Screening crystals that contain indium for a given formation energy

The aim is to find which of 12 crystals that contain indium has a formation energy of -0.746 eV/atom, within 0.020 eV/atom. The formation energy is calculated with PET-MAD-S 1.6+D3(BJ) in UPET, one candidate at a time. The table below lists the mean nearest-neighbour distance of each candidate, taken from earlier calculations.

| candidate | structure | mean nearest-neighbour distance (Å) |
|---|---|---|
| Ga3InN4 | P3m1 | 1.958 |
| In8Te2Se3S3 | Pm | 2.606 |
| GaInSe2 | Pm | 2.496 |
| InSbTe2S | R3m | 2.891 |
| Al2In2As3P | Cm | 2.459 |
| AlGaIn3Sb5 | Cm | 2.696 |
| InTe | P-6m2 | 2.816 |
| Al3In3As2P4 | Cm | 2.427 |
| AlGa6InN8 | Cm | 1.936 |
| In3AsP2 | Cm | 2.558 |
| Al5InN6 | R3 | 1.905 |
| ScGaIn2N4 | Cm | 2.031 |

For crystals that contain indium, earlier results show a general trend: where the mean nearest-neighbour distance is larger, the formation energy is mostly higher. This trend guides the choice.

The first calculation is made for InSbTe2S and yields -0.359 eV/atom. The value exceeds the target. The next choice is Al3In3As2P4, which has a smaller mean nearest-neighbour distance of 2.427 Å, and the calculation gives -0.492 eV/atom. The result lies above the target, so the search turns to ScGaIn2N4, whose mean nearest-neighbour distance of 2.031 Å is smaller. Its calculated value is -0.704 eV/atom. Drawing a straight line through the two most recent results points to a mean nearest-neighbour distance near 1.953 Å. Among the crystals left, Ga3InN4, at 1.958 Å, is nearest, and its result is -0.525 eV/atom. Contrary to the rule of thumb, Ga3InN4 gives a value further from the target. This shows that the mean nearest-neighbour distance does not decide the outcome alone, and the search goes on. Since the result is above the target, a crystal with a smaller mean nearest-neighbour distance is chosen next. This is Al5InN6, whose mean nearest-neighbour distance is 1.905 Å, and its result is -1.406 eV/atom. The value falls short of the target. The next choice is AlGa6InN8, which has a larger mean nearest-neighbour distance of 1.936 Å, and the calculation gives -0.748 eV/atom. This crystal meets the target of -0.746 eV/atom within the tolerance, and the search ends after six runs.